# Tuning the maximum zone-centre vibration frequency of FeSn2 (I4/mcm) through the share of Sn replaced by Pb

I looked for the share of Sn replaced by Pb at which FeSn2 (I4/mcm) has a maximum zone-centre vibration frequency of 150.1 cm⁻¹, within 0.4 cm⁻¹. The runs used SevenNet-l3i5 in SevenNet. Keep in mind that the settings are limited to 25, 50, 75 and 100 %.

I began with a run at 100 %. It came out at 123.5 cm⁻¹. The value from the first run was too low, and that run already used an extreme setting. So the search can only go one way. 50 % comes next and gives 150.8 cm⁻¹.

The runs at 50 % and 100 % bracket the target. Next was 75 %, in between. That gave 149.8 cm⁻¹. This lies within the tolerance of the target. The search took three runs.